# A maximum gap near the Fermi level to order: choosing from point defects in crystals that contain oxygen

Among 8 point defects in crystals that contain oxygen, I looked for a maximum gap near the Fermi level of 1.6 eV to within 0.1 eV, calculating one candidate at a time with rSCAN in VASP. I started from earlier calculations, which provide the distance to the site's neighbours of every candidate, as listed below.

```
candidate  crystal structure                                             defect  mean distance to neighbours (Å)
SiO2                  rutile                                             25% Se                           1.9724
ZrO2                I4_1/amd                                              25% F                           2.1915
LiVO3                    R-3                                             25% Pb                           2.4724
MgO                rock salt                                           12.5% Bi                           2.3604
HfGeO4                P6_3mc                         Bi-doped, cell of 36 atoms                           2.0815
Sr2CaO3                P-3m1  16.7% N, −2.4% biaxial strain in the (0001) plane                           2.5880
Mg3GaInO6                R3m                          P-doped, cell of 33 atoms                           2.4145
TiO2                  rutile  12.5% In, +1.2% biaxial strain in the (001) plane                           2.1260
```

Earlier results for point defects in crystals that contain oxygen show that those with a larger distance to the site's neighbours mostly have a smaller maximum gap near the Fermi level, and I used this to guide my choice.

I began with TiO2 with 12.5% In and got 2.3 eV. The result is above the target, so I picked MgO with 12.5% Bi, whose distance to the site's neighbours is larger at 2.3604 Å. It gives 3.2 eV. Against the rule of thumb, the result for MgO with 12.5% Bi drifted away from the target. The distance to the site's neighbours alone does not decide, and I went on. Since the value is too high, I chose Sr2CaO3 with 16.7% N, with a distance to the site's neighbours of 2.5880 Å, which is larger. The result is 1.6 eV. This crystal fits the target of 1.6 eV, and I stopped there after three runs.